The aim is to find which of 9 films with (010) faces has an ionisation energy of 7.02 eV, within 0.10 eV. The ionisation energy is calculated for one candidate at a time with r2SCAN+D3(BJ) in VASP 6.6.1. All structures had previously been relaxed with r2SCAN. The following values of the band gap come from earlier calculations on the candidates.

```json
[
  {"candidate": "AlIn2P3(010)", "crystal structure": "Cc", "film": "7.0 Å", "band gap (eV)": 1.9},
  {"candidate": "AlIn2Sb2As(010)", "crystal structure": "Imm2", "film": "19.8 Å", "band gap (eV)": 0.7},
  {"candidate": "Na3BiO4(010)", "crystal structure": "P2/c", "film": "13.4 Å", "band gap (eV)": 1.5},
  {"candidate": "BiSeI(010)", "crystal structure": "Pnma", "film": "8.5 Å", "band gap (eV)": 2.2},
  {"candidate": "GaIn2SbAs2(010)", "crystal structure": "Imm2", "film": "12.9 Å", "band gap (eV)": 0.8},
  {"candidate": "CaCl2(010)", "crystal structure": "Pnnm", "film": "6.5 Å", "band gap (eV)": 6.0},
  {"candidate": "SiGe3(010)", "crystal structure": "Imm2", "film": "13.1 Å, H-capped", "band gap (eV)": 0.7},
  {"candidate": "NaHO(010)", "crystal structure": "P2_1/m", "film": "8.4 Å", "band gap (eV)": 3.3},
  {"candidate": "KClO3(010)", "crystal structure": "P2_1/m", "film": "16.8 Å", "band gap (eV)": 5.7}
]
```

Earlier results for films with (010) faces show that those with a larger band gap mostly have a higher ionisation energy. This guides the choice of the next candidate. The first calculation, for GaIn2SbAs2(010), yields an ionisation energy of 4.75 eV. The result is too low, so the next candidate has a larger band gap: NaHO(010), at 3.3 eV. It gives 4.45 eV. The value for NaHO(010) went the wrong way, which shows that band gap does not fully determine the result. The search continues. Since the value is below the target, a crystal with a larger band gap is chosen next. This is CaCl2(010) (6.0 eV), which gives 8.08 eV. On a linear estimate, the target corresponds to a band gap of about 5.2 eV. Among the candidates not yet tried, KClO3(010) is closest with 5.7 eV. Its result is 7.00 eV. This crystal meets the target, which ends the search.